Here the question is which crystal among 10 films that contain silicon reaches an ionisation energy of 8.235 eV, within 0.040 eV. We calculate the ionisation energy candidate by candidate with PW91 in GPAW. Before these calculations, all structures were relaxed with a different method, PBE.

The following table shows the band gap for each candidate, as obtained in earlier calculations.

<table>
<tr><th>candidate</th><th>crystal structure</th><th>film</th><th>band gap (eV)</th></tr>
<tr><td>ZnSiP2(110)</td><td>I-42d</td><td>17.2 Å</td><td>0.9</td></tr>
<tr><td>CdSiAs2(11-20)</td><td>–</td><td>8 Å, As at the surface</td><td>0.3</td></tr>
<tr><td>Si3Ge4C(11-20)</td><td>P3m1</td><td>9.5 Å</td><td>0.3</td></tr>
<tr><td>Si15Sb2N18(0001)</td><td>–</td><td>7 Å, Sb at the surface</td><td>1.5</td></tr>
<tr><td>SiGeO4(100)</td><td>Cmmm</td><td>6.1 Å</td><td>3.1</td></tr>
<tr><td>SiSn(11-20)</td><td>R-3m</td><td>4.2 Å, H-capped</td><td>1.8</td></tr>
<tr><td>MgSiN2(010)</td><td>Pna2_1</td><td>16.2 Å</td><td>3.0</td></tr>
<tr><td>SiGe(110)</td><td>zinc blende</td><td>9.9 Å, H-capped</td><td>1.2</td></tr>
<tr><td>Si5Sn(11-20)</td><td>P3m1</td><td>4.0 Å, H-capped</td><td>2.1</td></tr>
<tr><td>Si3Ge4SnPbC(010)</td><td>Cm</td><td>3.9 Å</td><td>0.6</td></tr>
</table>

The choice of candidates is guided by earlier results for films that contain silicon, in which a larger band gap mostly comes with a higher ionisation energy. We begin the search with Si15Sb2N18(0001), obtaining an ionisation energy of 5.258 eV. Because the value is below the target, we look for a larger band gap and take SiGeO4(100) (3.1 eV). Its result is 8.238 eV. With this result the search is over, because this crystal is the one being sought.